Using GPAW with PBEsol, I determine at which share of Ge replaced by Sn the lattice parameter a of GeC (single layer) is 3.41 Å, to within 0.02 Å. The set of settings I can compute is fixed to 0, 25, 50, 75 and 100 %, and no other setting can be checked.

The first run, at 0 %, gives 3.24 Å. Because the starting setting was already at the edge of the range and its result was too low, the search can only move in one direction. I take 25 % and obtain 3.32 Å.

From a straight line through the last two results, I expect the target near 53 %. At 50 %, the nearest setting I can use, the result is 3.40 Å. The result lies within the tolerance. I end the search after three runs.

Below, the runs described in this protocol are given in the order in which I made them.

```
share replaced (%),a (Å)
0,3.24
25,3.32
50,3.40
```